Volume per atom of CoPd3Si2Ge2 (Pm) as a function of pressure

The question is at which pressure the volume per atom of CoPd3Si2Ge2 (Pm) comes to 14.101 Å³ to within 0.040 Å³. It is answered by calculations with r2SCAN in GPAW. The protocol allows calculations at 0, 3, 6 and 9 GPa and at no intermediate or further settings.

First setting: 0 GPa. Result: 14.625 Å³.

At this stage the result is too high, and pressure lowers the volume per atom. Setting 3 GPa is therefore run next. It gives 14.362 Å³.

Drawing a straight line through the two latest results puts the target near 6.0 GPa, so the next run is at 6 GPa. It gives 14.127 Å³.

This is within the tolerance, and the search ends.